**Searching films with (100) faces for a given ionisation energy**

This part of the data set asks which of 14 films with (100) faces has an ionisation energy of 5.07 eV, within 0.20 eV. The ionisation energy is calculated for one candidate at a time with r2SCAN in GPAW.

For each candidate, the band gap is already known from previous calculations. These values are listed below.

| candidate | crystal structure | film | band gap (eV) |
|---|---|---|---|
| GaTlSe2(100) | I4/mcm | 4.0 Å | 1.135 |
| Mg2SeS(100) | Pmmn | 9.4 Å | 1.721 |
| Sr4CoCuN4(100) | C2/m | 18.6 Å | 0.151 |
| Ga3In2Sb5(100) | Imm2 | 4.4 Å | 1.255 |
| Al2BAsP2(100) | Imm2 | 3.7 Å | 2.190 |
| TiSiO4(100) | C2/m | 13.3 Å | 1.804 |
| GeO2(100) | rutile | 11.1 Å | 2.749 |
| KCdSb(100) | P4/nmm | 4.8 Å | 0.905 |
| BaClF(100) | P4/nmm | 6.5 Å | 5.318 |
| SiGe(100) | Ama2 | 5.9 Å, H-capped | 1.700 |
| Si3Ge(100) | Pmn2_1 | 3.9 Å, H-capped | 3.212 |
| TiGeO4(100) | I-4m2 | 7.4 Å | 3.408 |
| SnPbTeSe(100) | P4/nmm | 4.4 Å | 1.317 |
| Sn3TeSe2(100) | Immm | 8.7 Å | 0.612 |

The choice of candidates is guided by earlier results for films with (100) faces. In these, a larger band gap has mostly come with a higher ionisation energy.

1. For the first candidate, SnPbTeSe(100), the calculation gives 4.80 eV.
2. To bring the result up, the search picks a crystal with a larger band gap: SiGe(100) (1.700 eV). It gives 4.85 eV.
3. Drawing a straight line through the last two points gives a band gap of roughly 3.385 eV for the target, and the nearest remaining candidate, TiGeO4(100) (3.408 eV), yields 7.59 eV.
4. By a linear estimate from the last two results, the target corresponds to a band gap near 1.837 eV. The closest remaining candidate is TiSiO4(100) (1.804 eV), which yields 6.01 eV.
5. To bring the result down, the search picks a crystal with a smaller band gap: Mg2SeS(100) (1.721 eV). It gives 5.11 eV.

It matches the target of 5.07 eV, so the search ends here.